**Worked solution: a target electron affinity among films that contain aluminium**

The task is to pick from 16 films that contain aluminium one whose electron affinity is 2.95 eV, to within 0.10 eV. I run HSE06 calculations in VASP 6.6.1 for one candidate after another. Before these calculations, I relaxed the crystal structures with PBEsol.

The table below shows the band gap for every candidate, taken from earlier calculations.

```
candidate           crystal structure                    film  band gap (eV)
AlH3(11-20)                      R-3c                   4.4 Å          4.157
Al2GaAs3(100)                    Imm2                   6.0 Å          0.850
Al3SbAs2(100)                    Imm2                   4.1 Å          2.488
YScAlN3(11-20)                   P3m1                   6.4 Å          2.235
AlGa4P5(11-20)                    R3m                   7.7 Å          1.922
AlInO3(10-10)                P6_3/mmc                   5.6 Å          3.079
Al3Sb2As(11-20)                  P3m1                   4.2 Å          2.231
Y2Al5In3N10(11-20)                  –   8 Å, Y at the surface          2.410
AlP(11-20)                   wurtzite                   3.9 Å          3.005
ScAl3O6(0001)                       –  9 Å, Sc at the surface          2.707
Al5InAs6(010)                      Cm                   6.1 Å          0.850
Al5As4P(100)                    I-4m2                   4.0 Å          2.679
AlAs(10-10)                  wurtzite                  10.4 Å          2.249
Al3As2P(100)                    I-4m2                   5.9 Å          0.912
Al5SbAs4(100)                   I-4m2                   4.1 Å          2.063
GaAlN2(11-20)                    P3m1                   9.4 Å          3.610
```

Earlier results for films that contain aluminium show that those with a larger band gap mostly have a smaller electron affinity. I use this to choose the next candidate.

First I calculate Al3As2P(100): 4.97 eV. To bring the value down I need a larger band gap, so I calculate Al5As4P(100) (2.679 eV) and find 3.44 eV. A linear estimate from the last two results gives a band gap of about 3.245 eV. The closest remaining candidate is AlInO3(10-10) (3.079 eV), which yields 4.01 eV. The value for AlInO3(10-10) moved the wrong way. The band gap is clearly not the only thing that counts, and I continue. To bring the value down I need a larger band gap, so I calculate AlH3(11-20) (4.157 eV) and find 2.97 eV. That matches the target of 2.95 eV within the tolerance, so I stop here.